**The lattice parameter a of SrCaSn2O6 (Fm-3m) as a function of pressure**

We searched for the pressure that brought the lattice parameter a of SrCaSn2O6 (Fm-3m) to 7.97 Å, to within 0.01 Å, using rigid-ion Morse calculations in LAMMPS. Only a fixed set of settings was available for the simulations: 0, 2.5, 5 and 7.5 GPa.

A first calculation at 2.5 GPa yielded 8.04 Å. With the current value too high, the search drew on a basic fact: pressure usually shortens the lattice parameters. Following it, the next run was made at 7.5 GPa and gave 7.97 Å. This result fell within the tolerance, so no further runs were needed. In all, the search took two runs.